Finding a crystal with a set Debye temperature among crystals that contain sulfur

Of 9 crystals that contain sulfur, we looked for one with a Debye temperature of 333.75 K to within 10.00 K, calculating the Debye temperature with PET-OMat-S in UPET for one candidate at a time.

The known mean atomic mass of all candidates is given below.

| candidate | structure | mean atomic mass (u) |
|---|---|---|
| ZnPbS2 | R-3m | 84 |
| Ge4Sn3S7 | C2/m | 62 |
| Cd3SeS2 | P-3m1 | 80 |
| Hg4TeSeS2 | P1 | 134 |
| Zn2Be2SeS3 | P3m1 | 40 |
| TiZnCu2Se2S2 | Aem2 | 58 |
| LiNiSeS | P3m1 | 44 |
| Pd4Se7S | R3 | 84 |
| Ti6SeS5 | P-6m2 | 44 |

For crystals that contain sulfur, a higher mean atomic mass had mostly come with a lower Debye temperature in earlier results, so the search followed that trend. The Debye temperature of Ge4Sn3S7, the first candidate, was 301.89 K. This was too low, so the next candidate had a lower mean atomic mass: TiZnCu2Se2S2, at 58 u. It gave 231.93 K. For TiZnCu2Se2S2, the value went the wrong way, which showed that the mean atomic mass was not the only factor. We carried on. To bring the value up, we picked Zn2Be2SeS3, with a lower mean atomic mass of 40 u, and obtained 406.71 K. This was too high, so the next candidate had a higher mean atomic mass: LiNiSeS, at 44 u. It gave 340.33 K. That matched the target of 333.75 K, so the search stopped after four runs.